Setting the band gap of Mg2ZnO3 (P-3m1) by varying the strain along [0001] under uniaxial stress

For Mg2ZnO3 (P-3m1), we look for the strain along [0001] under uniaxial stress that brings the band gap to 3.18 eV, within 0.01 eV. The runs are done with PBEsol in FLEUR MaX-R8.1. The geometries are those obtained by relaxing each crystal with r2SCAN. Runs can only be done at -1.6, -0.8, 0, +0.8 and +1.6 %. Nothing in between is available.

Starting at 0 %, the calculation returns 3.09 eV. The first value lies below the target. Which way to move is not yet known, so a second run follows at -0.8 %, with 3.14 eV. A straight line through the two latest runs crosses the target at about -1.44 %. The run at -1.6 %, nearest to this, gives 3.19 eV. This meets the tolerance, which ends the search after three runs.

The following table summarizes every run so far, in chronological order.

```
strain (%)  band gap (eV)
0                    3.09
-0.8                 3.14
-1.6                 3.19
```